# RbI (CsCl type): finding the biaxial strain in the (001) plane that gives the wanted volume per atom

To find the biaxial strain in the (001) plane at which the volume per atom of RbI (CsCl type) comes to 42.565 Å³, give or take 0.100 Å³, I did a series of PET-MAD-S 1.6+D3(BJ) runs in UPET. The only settings available for runs are -2, -1, 0, +1 and +2 %.

Starting at +2 %, I get 43.344 Å³. The result so far is too high. Since stretching a crystal usually gives it more volume, I moved to 0 %, which gives 41.894 Å³. From a linear estimate over the last two runs, the target should be near +0.9 %. The nearest setting I can use is +1 %: 42.593 Å³. This meets the target of 42.565 Å³ within the tolerance, and I stopped after three runs.

For reference, I have collected all of these runs below in the order I ran them.

| strain (%) | volume per atom (Å³) |
|---|---|
| 2 | 43.344 |
| 0 | 41.894 |
| 1 | 42.593 |